PdPtSiGe (Pm) and biaxial strain in the (001) plane: a step-by-step search for a wanted density

Suppose we want the density of PdPtSiGe (Pm) to be 10.817 g/cm³, within 0.008 g/cm³. At which biaxial strain in the (001) plane does this happen? We find out through calculations with PBEsol, run in VASP 6.6.1. Only 0, +0.5, +1 and +1.5 % are available as settings for the runs, and any answer must be chosen from among them.

At 0 %, the starting point of the search, the result is 10.866 g/cm³.
With a value that is too high, we can use what physics tells us to pick the next setting. In this case stretching a crystal usually lowers its density, which points toward +1 %, and that setting gives 10.766 g/cm³.
The last two runs define a straight line that crosses the target at around +0.49 %. At +0.5 %, the closest setting to that, the result is 10.816 g/cm³.
That result is close enough to the target, 10.817 g/cm³, and the search ends after three runs.